Out of 10 crystals of three elements, we want the one with a minimum direct gap of 2.846 eV, within 0.090 eV. Candidates are calculated in turn with PBE+U, using Quantum ESPRESSO. The atoms sit where a prior LDA relaxation put them.

We already have the mean atomic mass of each candidate, shown below.

| candidate | structure | mean atomic mass (u) |
|---|---|---|
| Cu2HgO4 | I4_1/amd | 55.95 |
| MgZnO2 | P4/mmm | 30.42 |
| AlAgO2 | R-3m | 41.71 |
| AlAuO2 | R-3m | 63.99 |
| LiAlO2 | R-3m | 16.48 |
| MgZrO3 | P4mm | 32.71 |
| MgTiO3 | P4mm | 24.03 |
| AlCuO2 | R-3m | 30.63 |
| MgHfO3 | P4mm | 50.16 |
| MgSnO3 | P4mm | 38.20 |

The choice follows a trend seen for crystals of three elements. Earlier results show that a higher mean atomic mass mostly comes with a smaller minimum direct gap.

The first candidate is LiAlO2, and its minimum direct gap comes out as 4.223 eV. Above the target, so a higher mean atomic mass is next: AlAgO2 with 41.71 u. Result: 2.881 eV. The search stops with this crystal, since it is the one we were looking for.